In this section, 12 crystals that contain gallium were searched for one with a minimum direct gap of 3.35 eV to within 0.20 eV. The runs were made one after another with AM05 in VASP 6.6.1. All structures used here had first been relaxed with PBEsol.

The values of the mean atomic mass, known in advance for each candidate, are collected below.

| candidate | structure | mean atomic mass (u) |
|---|---|---|
| Ga3AlAs4 | P3m1 | 67 |
| Rb4NbGaF12 | P-3m1 | 41 |
| ScGa2B3N6 | Cm | 25 |
| YGaO3 | R32 | 41 |
| K3GaF6 | Fm-3m | 30 |
| ScAl2GaO6 | R3 | 26 |
| La2AlGaO6 | P4/mmm | 47 |
| ScAlGa4In2Se12 | P1 | 76 |
| LiGaS2 | Pmn2_1 | 35 |
| Ga2S3 | R-3c | 47 |
| GaInO3 | R-3 | 47 |
| Ga3As2P | P3m1 | 65 |

The selection was guided by earlier results for crystals that contain gallium, in which the minimum direct gap was mostly smaller where the mean atomic mass was higher. Starting with Ga3AlAs4, the calculation gave 0.62 eV. Too low a value led to Rb4NbGaF12, whose mean atomic mass of 41 u was lower. The calculation gave 3.33 eV. The crystal examined last was accordingly the one being looked for.